Selection of crystals that contain aluminium by band gap

The target is a band gap of 3.0 eV, with a tolerance of 0.1 eV. The candidates are 15 crystals that contain aluminium. The band gap comes from HSE06 calculations in VASP 6.6.1, one crystal at a time. Earlier calculations give the mean nearest-neighbour distance of each candidate. They are listed below.

```
candidate,mean nearest-neighbour distance (Å)
TiAl3 (Cu3Au type),2.796
AlCuTe2 (I-42d),2.614
AlAgHg2S4 (I-42m),2.379
AlAgO2 (P6_3/mmc),1.966
Al2BP3 (Imm2),2.116
AlBiO3 (Cm),1.903
ZnAlAsSe (R3m),2.439
NaAlCd2Te4 (I-42m),2.729
Al3CuAs2S2 (P-4m2),2.361
AlGa3Ag4Se8 (C2),2.476
LaAlCu2O4 (C2/m),1.902
AlAgTe2 (I-42d),2.675
Al8Ga2SbAs5P4 (C2),2.420
AlAgS2 (I-42d),2.338
AlAs (NiAs type),2.619
```

Earlier data on crystals that contain aluminium link the mean nearest-neighbour distance to the band gap. A larger mean nearest-neighbour distance there mostly means a smaller band gap. This directs the search.

The search starts with AlBiO3. The result is 3.3 eV. The result is above the target. The next candidate should have a larger mean nearest-neighbour distance. AlAgO2, at 1.966 Å, gives 2.9 eV. The crystal meets the target. No further candidates are needed.